### Searching among crystals of space group Imm2 that contain phosphorus for a target mean nearest-neighbour distance

For a set of 12 crystals of space group Imm2 that contain phosphorus, the task is to find one with a mean nearest-neighbour distance of 2.5990 Å, within 0.0200 Å. Candidates are calculated one by one with SevenNet-0 in SevenNet.

The candidates and their known mean atomic masses are listed in the table.

| candidate | mean atomic mass (u) |
|---|---|
| Ga4InP5 | 54.86 |
| Al2In3P5 | 55.33 |
| AlGa2P3 | 43.23 |
| Ga2InSb2P | 88.13 |
| AlGa4PN4 | 39.29 |
| AlGa2P2N | 40.40 |
| In3As2P | 87.55 |
| In3SbAsP | 95.35 |
| AlGaInP3 | 50.74 |
| Ta3Nb3As2P4 | 91.28 |
| Al3SbAsP | 51.43 |
| Ga3SbAsP | 72.80 |

The choice was guided by earlier results for crystals of space group Imm2 that contain phosphorus, among which those with a higher mean atomic mass mostly also have a larger mean nearest-neighbour distance.

1. Ga3SbAsP is calculated first, with a result of 2.4742 Å.
2. The value lies below the target. The next candidate, In3As2P, has a higher mean atomic mass of 87.55 u and gives 2.6094 Å.

The result matches the target of 2.5990 Å within the tolerance, so this crystal is the one sought.